The question is which of 10 crystals of two elements comes within 0.1 km/s of a longitudinal speed of sound of 5.8 km/s. Calculations with MACE-MPA-0 in MACE check one candidate at a time. The mean nearest-neighbour distance of each candidate is known from earlier calculations and appears below.

```
candidate   structure  mean nearest-neighbour distance (Å)
LaIn3      Cu3Au type                                 3.39
CuIr          WC type                                 2.65
CuRu5           P-6m2                                 2.64
PtMo3      Cu3Au type                                 2.81
Mn2Si5         P4/mmm                                 2.36
Co4Pd          I4/mmm                                 2.48
CoCu3            R-3m                                 2.53
WMo              Cmme                                 2.73
CoPt          WC type                                 2.65
Co4Rh            Immm                                 2.45
```

The choice follows a trend seen in earlier results for crystals of two elements. Those with a larger mean nearest-neighbour distance mostly have a lower longitudinal speed of sound. We start with CoCu3. Its longitudinal speed of sound comes out as 4.9 km/s. That is too low, so the next candidate has a smaller mean nearest-neighbour distance: Mn2Si5, at 2.36 Å. It gives 7.6 km/s. The linear estimate from the last two results is a mean nearest-neighbour distance of about 2.47 Å. The nearest remaining candidate is Co4Pd, at 2.48 Å, which gives 5.8 km/s. The value falls within the tolerance, which makes this the crystal the search looks for.